At which biaxial strain in the (001) plane does the density of NiRuGe2 (P2_1/m) reach 9.233 g/cm³, within 0.020 g/cm³? Calculations with PBEsol in Quantum ESPRESSO answer this. Runs are possible only at -2.4, -1.2, 0, +1.2 and +2.4 %.

The search begins with a run at 0 %, which gives 9.134 g/cm³. The value so far is too low. We know that stretching a crystal usually lowers its density. This points to -1.2 % as the next setting. It gives 9.234 g/cm³. This falls within the tolerance of the target value, 9.233 g/cm³. The search ends after two runs. Interpolated, the point where the value equals 9.233 g/cm³ lies near -1.19 %.